### Matching a chosen minimum direct gap within crystals that contain tellurium

Aim: find among 15 crystals that contain tellurium one whose minimum direct gap is 2.504 eV, within 0.100 eV. Candidates are run one by one with PBE0@PBE in GPAW. The geometries used here come from an earlier relaxation with PBEsol. For guidance, the known mean atomic mass of each candidate:

| candidate | mean atomic mass (u) |
|---|---|
| Cd4HgTe5 (I-4) | 128.82 |
| Zn2TeS (R3m) | 72.60 |
| Mg3CdTe4 (Cm) | 86.97 |
| Mg3Cd3TeS5 (P3m1) | 58.17 |
| Cd6Te5Se (P3m1) | 115.95 |
| Pb2TeSeO6 (Pm) | 71.70 |
| BiSbTe2S (Pm) | 123.60 |
| KPTeH2O3 (Cm) | 30.96 |
| Li2Zn3Te4 (P-43m) | 80.05 |
| Zn2Cd4Te5Se (Pmm2) | 108.11 |
| ZnCdTe2 (R3m) | 108.25 |
| Mg4TeO7 (F-43m) | 28.07 |
| AgInTe2 (I-42d) | 119.47 |
| ZnCd3Te4 (P-43m) | 114.13 |
| HgPb5Te5S (Cm) | 158.89 |

Among crystals that contain tellurium, a higher mean atomic mass has mostly gone with a smaller minimum direct gap in earlier results. The search uses this as a guide.

A first run on Mg3CdTe4 returns a minimum direct gap of 3.292 eV.

Too high. Moving to a higher mean atomic mass, we try Cd6Te5Se (115.95 u), which gives 1.913 eV.

A straight line through the last two results puts the target at a mean atomic mass of about 103.53 u. Of those left, Zn2Cd4Te5Se (108.11 u) is nearest, and it gives 2.216 eV.

Stopping here. The target was 2.504 eV, and the results together with the guiding rule put the mean atomic mass between 86.97 u and 108.11 u. No candidate still to be tried falls within that window. The nearest we got was Zn2Cd4Te5Se's value of 2.216 eV.